Among 9 crystals of space group R-3m, I looked for one with an elastic constant C12 of 58 GPa (within 1 GPa), calculating candidates one by one with optB88-vdW in CP2K. The mean nearest-neighbour distance of each candidate is known from earlier calculations and is listed below.

```
candidate  mean nearest-neighbour distance (Å)
LaTlSe2                                 3.1242
LaTlS2                                  3.0090
Sc2Te2Se                                2.8401
LiAlS2                                  2.4812
LaAgO2                                  2.1675
CsBiS2                                  3.0477
KLaTe2                                  3.3295
Bi2Te2Se                                3.1176
LaTlTe2                                 3.3230
```

Among crystals of space group R-3m, a larger mean nearest-neighbour distance has generally gone together with a lower elastic constant C12 in earlier results. The selection here is guided accordingly. Starting with LaTlSe2, the result is 22 GPa. Since the result is below the target, I chose a crystal with a smaller mean nearest-neighbour distance, namely LaAgO2 (2.1675 Å), which gave 58 GPa. With this result, the crystal sought has been found, after two runs.